**Target band gap within crystals of four elements: candidate search**

Among 8 crystals of four elements, one with a band gap of 6.470 eV within 0.080 eV is searched for. Each candidate is calculated in turn with QSGW using VASP. Relaxation of the crystal structures had been carried out with HSE06 in advance. The following table gives the mean atomic mass of each candidate, known in advance.

| candidate | structure | mean atomic mass (u) |
|---|---|---|
| BaZrAl2O6 | R32 | 37.9 |
| BaHfAl2O6 | R32 | 46.6 |
| SrZrAl2O6 | R32 | 32.9 |
| Ba2ScTaO6 | Fm-3m | 59.7 |
| BaTiAl2O6 | R32 | 33.5 |
| Ba2HfTiO6 | P4/mmm | 59.7 |
| GaInAsP | Pmm2 | 72.6 |
| Ba2TiSnO6 | Fm-3m | 53.7 |

The choice is guided by a trend seen in earlier results for crystals of four elements: as the mean atomic mass rises, the band gap mostly falls.

For Ba2ScTaO6, the first candidate, the band gap comes out as 5.884 eV.

This is too low, so a crystal with a lower mean atomic mass is taken next: BaHfAl2O6, with 46.6 u. It gives 5.569 eV.

The result for BaHfAl2O6 moved away from the target, against the rule of thumb, so the mean atomic mass is not all that counts. The search is continued. Since the value is too low, BaZrAl2O6 is calculated next for its lower mean atomic mass of 37.9 u. The result is 5.894 eV.

Too low. A lower mean atomic mass is chosen next, that of SrZrAl2O6 (32.9 u), which yields 6.431 eV.

The search among the crystals ends here, since this one fulfils the condition.